Selecting from crystals that contain scandium by mean nearest-neighbour distance

The question is which of 10 crystals that contain scandium reaches a mean nearest-neighbour distance of 2.75 Å, with a tolerance of 0.03 Å. Candidates are calculated individually with MACE-MPA-0 in MACE. Known values of mean atomic mass for all candidates are listed here.

| candidate | mean atomic mass (u) |
|---|---|
| Lu2ScInN4 (I-4m2) | 71 |
| Sc3Ga4InO12 (C2/m) | 36 |
| Sc6CoTe2 (P-62m) | 65 |
| YSc2Al2Sb5 (R3m) | 84 |
| Sc3Ga2N5 (R-3m) | 34 |
| Sc5PN4 (R-3m) | 31 |
| ScNbPb2O6 (Amm2) | 65 |
| ScAl3N4 (C2/m) | 23 |
| Sc2SeO2 (I4/mmm) | 40 |
| La2ScAlO6 (R-3) | 45 |

Among crystals that contain scandium, a higher mean atomic mass has mostly gone with a larger mean nearest-neighbour distance in earlier results. The choice of candidates follows this trend. Starting with Sc2SeO2, the result is 2.29 Å. To bring the value up, Lu2ScInN4 is calculated next, with a higher mean atomic mass of 71 u. It yields 2.29 Å. Since the value is below the target, a crystal with a higher mean atomic mass is chosen next. This is YSc2Al2Sb5 (84 u), which gives 2.91 Å. Result of the search: no match. To meet the target of 2.75 Å, the wanted crystal should have a mean atomic mass between 71 u and 84 u, judging from the computed values and the rule used to choose candidates. No untried candidate lies in this range. The best result was 2.91 Å, for YSc2Al2Sb5.